Among 12 elemental crystals, one with an elastic constant C11 of 527.0 GPa, within 20.0 GPa, is sought. Calculations use revPBE in SIESTA 5.4.2, one candidate per run. Earlier calculations give the volume per atom for each candidate:

| candidate | structure | volume per atom (Å³) |
|---|---|---|
| Mg | hcp | 23.4 |
| Ti | fcc | 17.8 |
| Pt | fcc | 15.8 |
| Sr | bcc | 52.9 |
| Sn | I4/mmm | 29.2 |
| Ba | bcc | 58.2 |
| Pd | fcc | 15.5 |
| Si | P6_3/mmc | 20.9 |
| Au | fcc | 18.6 |
| Mo | bcc | 16.0 |
| C | P6_3/mmc | 5.8 |
| Hg | I4/mmm | 24.3 |

In earlier results for elemental crystals, the volume per atom and the elastic constant C11 mostly move in opposite directions. A candidate with a larger volume per atom is therefore expected to have a lower elastic constant C11.

1. Starting with Ba, the calculated elastic constant C11 is 38.5 GPa.
2. To raise the value, Sn (volume per atom 29.2 Å³, so smaller) is tried: 50.7 GPa.
3. Pd follows, chosen for its smaller volume per atom of 15.5 Å³. Result: 182.6 GPa.
4. The result is below target. Next is C, with a smaller volume per atom of 5.8 Å³, giving 1140.0 GPa.

Search closed without a match after four runs. The results so far and the search rule indicate that the wanted crystal should have a volume per atom between 5.8 Å³ and 15.5 Å³. None of the untried candidates falls in that interval. Closest result: Pd, at 182.6 GPa.